## Dependence of the density of states near the Fermi level of V4AlC3 (P6_3/mmc) on biaxial strain in the (0001) plane

The question is at which biaxial strain in the (0001) plane the density of states near the Fermi level of V4AlC3 (P6_3/mmc) reaches 0.454 states/eV per atom, within 0.008 states/eV per atom. Calculations with PBEsol in VASP answer it. Before these calculations, the geometries were relaxed with PBE. Calculations are available only at 0, +1.5, +3 and +4.5 %, so the answer must be chosen from these settings.

The search begins at 0 % with a value of 0.415 states/eV per atom. The value from the first run, made at a limiting setting, falls below the target. The search therefore continues on the only side left, where +1.5 % gives 0.455 states/eV per atom.

This agrees with the target of 0.454 states/eV per atom within the tolerance, so the search ends after two runs. Interpolation between the runs puts the exact value of 0.454 states/eV per atom at about +1.46 %.